For AlGaIn2N4 (P3m1), the biaxial strain in the (0001) plane is varied until the strain normal to the plane reaches -1.00 % within 0.10 %. Each run is a PBEsol calculation in VASP. Results are available for -1.6, -0.8, +0.8 and +1.6 %, and nowhere in between.

First, at +0.8 %: -0.48 %. It is known that a crystal that is stretched in a plane usually gets thinner across it. With the current value too high, the next setting is +1.6 %, and it gives -0.98 %. With -0.98 % at +1.6 %, the target of -1.00 % is met, and the search ends after two runs.